Looking for the pressure that gives In (I4/mmm) the wanted product of resistivity and mean free path

Goal for In (I4/mmm): find the pressure at which its product of resistivity and mean free path reaches 6.54 ×10⁻¹⁶ Ω m², within 0.05 ×10⁻¹⁶ Ω m². We calculate this with PBE in Quantum ESPRESSO. The available settings are limited to 0, 2, 4 and 8 GPa, and the answer must be sought among these.

The first run, at 0 GPa, gives 7.49 ×10⁻¹⁶ Ω m². Since the first run already used an extreme setting and its value was too high, the search can only move one way. 4 GPa is next and gives 6.82 ×10⁻¹⁶ Ω m².

Right direction, not far enough yet. Next is 8 GPa: 6.53 ×10⁻¹⁶ Ω m². 8 GPa does it, with 6.53 ×10⁻¹⁶ Ω m². That is three runs in total.